# CsPbCl3 (cubic perovskite): finding the biaxial strain in the (001) plane that gives a chosen band gap

At what biaxial strain in the (001) plane does the band gap of CsPbCl3 (cubic perovskite) reach 2.815 eV, within 0.010 eV? Calculations with HSE06@PBE in GPAW answer this question. A separate relaxation with PBE supplied the crystal structures. Only the settings -1.6, -0.8, 0, +0.8 and +1.6 % can be computed.

The first run, at 0 %, gives 2.784 eV.

The first result is too low. A second run at -0.8 % is needed to see the trend, and it gives 2.670 eV.

This moved the result further from the target. The opposite side is tried next, at +1.6 %, with a result of 2.851 eV.

A straight line through the last two runs reaches the target at about +1.12 %. The nearest available setting is +0.8 %, and it gives 2.819 eV.

This meets the target of 2.815 eV within the tolerance. The search stops after four runs.